For TiTa2Nb2N5 (C2/m), the biaxial strain in the (001) plane is sought at which the density comes to 10.315 g/cm³, within 0.010 g/cm³. Each run is a calculation with PBE in VASP. The set of settings at which calculations were possible is limited to -1, -0.5, 0, +0.5 and +1 %.

A first run is made at 0 %, giving 10.413 g/cm³.

The value obtained so far is too high. Since stretching a crystal usually lowers its density, the next run uses +1 %, which gives 10.281 g/cm³.

The target falls between the values found at 0 % and +1 %. An intermediate setting, +0.5 %, is chosen next and gives 10.347 g/cm³.

No setting satisfies the requirement. The target, 10.315 g/cm³, falls between the results obtained with the neighbouring settings +0.5 % and +1 %, and neither is within the tolerance. Setting +0.5 % comes nearest, with 10.347 g/cm³. Interpolating linearly between the two gives approximately +0.74 %.